## Tuning the phonon-limited resistivity at 300 K of VB2 (P6/mmm) by varying the pressure

Goal: the pressure at which VB2 (P6/mmm) has a phonon-limited resistivity at 300 K of 6.98 μΩ cm, within 0.08 μΩ cm. Calculations with r2SCAN in the unnamed code. The settings are limited to 0, 5, 10 and 15 GPa.

At 5 GPa the result is 7.51 μΩ cm. The value is above target. One run does not show which way to go, so 15 GPa is tried next, giving 6.50 μΩ cm. A straight line through the last two runs reaches the target near 10.2 GPa. The nearest available setting is 10 GPa, which gives 6.97 μΩ cm. This is within tolerance, and the search ends after three runs.